This search asks which of 10 crystals of space group Immm reaches a density of 6.102 g/cm³, within 0.400 g/cm³. We use LDA in SIESTA 5.4.2 and calculate one candidate at a time. For each candidate we already know the mean atomic mass, as the following table shows.

| candidate | mean atomic mass (u) |
|---|---|
| Ca2CuO3 | 31.9 |
| YSc2N3 | 36.8 |
| ZrTa2C3 | 81.5 |
| VPt2 | 147.0 |
| VPd2 | 87.9 |
| Co2Ni3Si10 | 38.3 |
| Zr3CN2 | 52.3 |
| Ge3SnO8 | 38.7 |
| TaPd2 | 131.3 |
| VNi2 | 56.1 |

Earlier results for crystals of space group Immm show that those with a higher mean atomic mass mostly have a higher density. We used this to guide our choice of candidates. We start with VNi2. Its density is 8.746 g/cm³. The result is above the target. Following the rule of thumb, we turn to a lower mean atomic mass and try Ca2CuO3 (31.9 u), which gives 4.478 g/cm³. If the result changes linearly with the mean atomic mass through the last two points, the target lies at about 41.1 u. We therefore take Ge3SnO8, whose mean atomic mass of 38.7 u is the closest left, and get 6.363 g/cm³. That matches the target of 6.102 g/cm³, and so this crystal is the one sought. The search took three runs in total.